I searched for the biaxial strain in the (0001) plane at which the calculated volume per atom of La2Te2S (R-3m) equals 35.2 Å³ within 0.1 Å³. All runs used r2SCAN+D4 in VASP. I could run the calculations only at the following settings: -3, -1.5, 0, +1.5 and +3 %.

The starting point was 0 %, where the value came out as 35.9 Å³. It is known that stretching a crystal usually gives it more volume. Because the current value was too high, this pointed to −3 % as the next setting, and the run there gave 34.5 Å³. The last two runs, joined by a straight line, point to about −1.5 %. I therefore calculated at −1.5 % and obtained 35.2 Å³. This falls within the tolerance, and the search was complete.

The complete sequence of runs is given below.

| strain (%) | volume per atom (Å³) |
|---|---|
| 0 | 35.9 |
| −3 | 34.5 |
| −1.5 | 35.2 |